### Determination of the biaxial strain in the (110) plane at which Si5GeN8 (I-4) attains a specified band gap

Calculations with GLLB-SC in GPAW 26.7.0 are used to establish the biaxial strain in the (110) plane that gives Si5GeN8 (I-4) a band gap of 5.95 eV, to within 0.02 eV. The crystal structures were relaxed beforehand with r2SCAN. Runs are limited to the following settings: -2, -1, 0, +1 and +2 %.

Starting at 0 %, the calculation yields 5.87 eV. This is too low. Since one run does not show which direction to take, a second run is made at -1 %, giving 5.96 eV.

Agreement with the target within the tolerance is reached, and the search is closed, two runs having been made. The exact target, 5.95 eV, corresponds to about -0.89 % when the runs are interpolated.